Aim: the biaxial strain in the (0001) plane that brings the density of LuYO3 (P3m1) to 7.603 g/cm³, within 0.020 g/cm³. Method: PBE in VASP. My calculations are restricted to the settings -3, -1.5, 0, +1.5 and +3 %, so I cannot evaluate any value in between.

The first run, at 0 %, gives 7.708 g/cm³. So far the value is too high. It is known that stretching a crystal usually lowers its density. I therefore choose +3 % as the next setting and obtain 7.510 g/cm³. I estimate the target at about +1.6 % with a straight line through the previous two runs. Running at +1.5 %, the nearest setting, I obtain 7.603 g/cm³. This is within the tolerance, so I stop here.